## The biaxial strain in the (010) plane that gives TiW (Cmmm) a chosen volume per atom

Task: find the biaxial strain in the (010) plane at which the volume per atom of TiW (Cmmm) reaches 15.9 Å³, within 0.1 Å³. Calculations with MACE-MPA-0 in MACE answer this. Runs are possible only at -0.8, 0, +0.8 and +1.6 %.

At 0 %, the first result is 16.1 Å³.
Because stretching a crystal usually gives it more volume, a value that is too high calls for a move toward -0.8 %. There the result is 15.9 Å³.
This lies within the tolerance. Done in two runs.